A screen of crystals that contain molybdenum by density of states near the Fermi level

This brief searches 11 crystals that contain molybdenum for one whose density of states near the Fermi level is 0.387 states/eV per atom, to within 0.020 states/eV per atom. Each candidate is calculated in turn with rSCAN, using Quantum ESPRESSO. The crystal structures had been relaxed with PBEsol before these calculations.

Already available for all candidates is the mean atomic mass, shown in the table.

| candidate | mean atomic mass (u) |
|---|---|
| WMoN2 (P6_3/mmc) | 76.95 |
| MoN (NiAs type) | 54.98 |
| NbMoN2 (P-3m1) | 54.22 |
| MoP (WC type) | 63.46 |
| TiMoB3 (Cmcm) | 35.25 |
| WMoN2 (P-3m1) | 76.95 |
| ZrCrMo2 (P2/m) | 83.78 |
| HfCrMo2 (P2/m) | 105.60 |
| ScCrMo2 (P2/m) | 72.21 |
| TaNbMo2 (P2/m) | 116.44 |
| NiPtMo6 (P4/mmm) | 103.68 |

Within crystals that contain molybdenum, those with a higher mean atomic mass have mostly shown a higher density of states near the Fermi level in earlier results, and this guides the search. The search begins with HfCrMo2. Its density of states near the Fermi level is 0.823 states/eV per atom. The result lies above the target. The next candidate therefore has a lower mean atomic mass: MoN, at 54.98 u, which gives 0.445 states/eV per atom. Next comes NbMoN2, whose mean atomic mass of 54.22 u is closest to the linear estimate of 47.21 u. Its result is 0.387 states/eV per atom. This is the crystal that was sought, and no further candidates need to be checked.